### Which of the crystals that contain cadmium has the wanted band gap

This entry searches 10 crystals that contain cadmium for one whose band gap is 0.434 eV to within 0.030 eV. Candidates are calculated one after another with AM05, using VASP 6.6.1.

Earlier calculations have already provided the formation energy of every candidate, summarised in the table that follows.

| candidate | formation energy (eV/atom) |
|---|---|
| Cd4Se3S (Pm-3m) | −0.444 |
| CdCu (CsCl type) | 0.049 |
| Cd5Se2S3 (I-4m2) | −0.577 |
| Cd3Si3B2C2 (P-6m2) | 0.737 |
| SrCd2P2 (P-3m1) | −0.588 |
| CdPbS2 (R-3m) | −0.464 |
| CdSb2 (Pna2_1) | 0.014 |
| Cd3Sn3B2C2 (P-6m2) | 0.938 |
| Al4CdAs4Te (R3m) | −0.345 |
| SrCd2Sb2 (P-3m1) | −0.488 |

Among crystals that contain cadmium, a higher formation energy has generally gone together with a smaller band gap in earlier results, which helps to decide which candidate to try.

The crystal CdPbS2 comes first, and its band gap turns out to be 0.779 eV. As the result is too high, the search moves to a higher formation energy and takes CdSb2 (0.014 eV/atom), which comes out at 0.632 eV. By a linear estimate from the last two results, the target corresponds to a formation energy near 0.658 eV/atom. The closest remaining candidate is Cd3Si3B2C2 (0.737 eV/atom), which yields 0.000 eV. The value is too low, which points to a lower formation energy. The next choice, CdCu at 0.049 eV/atom, yields 0.000 eV. The search ends here without a match. Taken together, the results so far and the rule that guided the search place the formation energy of the wanted crystal between 0.014 eV/atom and 0.049 eV/atom, yet none of the untried candidates falls in that range. The closest value found was that of CdSb2, at 0.632 eV.